The aim is to locate the biaxial strain in the (001) plane for which MgSiN2 (Pna2_1) has a minimum direct gap of 4.457 eV, accurate to 0.020 eV, and Quantum ESPRESSO 7.5 calculations at the PBE level serve this purpose. In practice this question can only be addressed at -0.8, 0, +0.8 and +1.6 %, since these are the only settings at which runs are possible.

Starting at 0 %, one obtains 4.424 eV. The result falls short of the target, but one run alone does not reveal which way to move, so a further calculation at -0.8 % follows and gives 4.509 eV. The search thus closed without success. Between the adjacent settings -0.8 % and 0 % the result passes through the target of 4.457 eV, yet neither of them lies within the tolerance. The nearer is 0 %, which gives 4.424 eV, and linear interpolation between the two results points to a setting of about -0.31 %.